# Density of CaZrO3 (Pnma) as a function of share of O replaced by S

We want the share of O replaced by S that brings the density of CaZrO3 (Pnma) to 4.19 g/cm³. A deviation of up to 0.06 g/cm³ is accepted. The runs use PBE, in VASP. Calculations can be run at 0, 16.7, 58.3, 91.7 and 100 %, and at no other setting.

We start at 0 %. The result is 4.52 g/cm³. The first setting was the outermost one available. Its value was too high. So the remaining choices all lie on one side. We try 16.7 % next and obtain 4.21 g/cm³. The result falls within the tolerance. No further runs are needed.